### Solution: choosing one of the crystals of space group R-3m that contain selenium by its lattice thermal conductivity at 300 K

Here I look among 10 crystals of space group R-3m that contain selenium for one with a lattice thermal conductivity at 300 K of 2.42 W/(m K) within 0.09 W/(m K), calculating each candidate in turn with PBEsol in VASP 6.6.1.

Known in advance is the mean atomic mass of each candidate, as follows.

```
candidate	mean atomic mass (u)
CsYSe2	95
RbLaSe2	96
KYSe2	71
KLaSe2	84
MgCdSe2	74
YTlSe2	113
NaLaSe2	80
NaYSe2	67
CsScSe2	84
CsLaSe2	107
```

Among crystals of space group R-3m that contain selenium, a higher mean atomic mass has mostly gone with a lower lattice thermal conductivity at 300 K in earlier results, and this guides my choice.

The first candidate is NaYSe2. Its lattice thermal conductivity at 300 K is 4.05 W/(m K).

Too high. I move to a higher mean atomic mass and choose CsYSe2 (95 u), which gives 2.49 W/(m K).

That matches the target of 2.42 W/(m K) within the tolerance, so I stop here.